The question is which of 15 films that contain gallium has a minimum direct gap of 1.8 eV, within 0.1 eV. To answer it, the minimum direct gap is calculated with PBEsol in VASP 6.6.1, one candidate after the other. The table lists the mean nearest-neighbour distance of each candidate, taken from earlier calculations.

```
candidate	crystal structure	film	mean nearest-neighbour distance (Å)
GaAl3N4(010)	Cm	6.3 Å	1.831
AlGaAsP(010)	Pmc2_1	13.6 Å	2.376
GaIn2As3(010)	Imm2	12.6 Å	2.522
Ga3Sb2P(100)	Imm2	4.2 Å	2.408
AlGaO3(100)	C2/m	5.8 Å	1.839
Al3Ga2As3P2(11-20)	R3m	4.0 Å	2.348
GaInBiSb(11-20)	R3m	4.5 Å	2.697
Ga4InAs2P3(11-20)	R3m	7.9 Å	2.373
Al2Ga2SiO8(001)	C2/m	22.3 Å	1.805
Ga2AsP(001)	C2/m	6.7 Å	2.342
GaAlAs2(110)	Pmn2_1	3.6 Å	2.432
Al3Ga2Sb5(100)	Imm2	8.7 Å	2.649
MgAlGaO4(11-20)	R3m	7.9 Å	1.894
GaAlN2(100)	Pmn2_1	9.4 Å	1.861
GaInP2(11-20)	P3m1	4.0 Å	2.339
```

Earlier results indicate that, for films that contain gallium, the minimum direct gap is mostly smaller where the mean nearest-neighbour distance is larger. The choice of candidates follows this pattern. For AlGaO3(100), the first candidate, the calculated minimum direct gap is 3.1 eV. This is too high, so a crystal with a larger mean nearest-neighbour distance is tried next: GaInP2(11-20), whose mean nearest-neighbour distance is 2.339 Å. It gives 1.9 eV. This is the crystal that was sought, and no further candidates need to be checked.